The question here is which pressure sets the lattice parameter a of TiMoSnC (Pmm2) to 2.90 Å, within 0.01 Å, and we answer it with SevenNet-l3i5 calculations in SevenNet 0.13.0. Calculations are possible at 0, 1.5, 3 and 6 GPa and at no intermediate or further settings.

A first calculation at 0 GPa gives 2.97 Å. The value so far is too high. Since pressure usually shortens the lattice parameters, the next run moves to 1.5 GPa, which gives 2.95 Å. Drawing a straight line through the last two results, we expect the target at about 5.3 GPa. The nearest setting, 6 GPa, yields 2.90 Å. This lies within the tolerance of the target, so the search ends.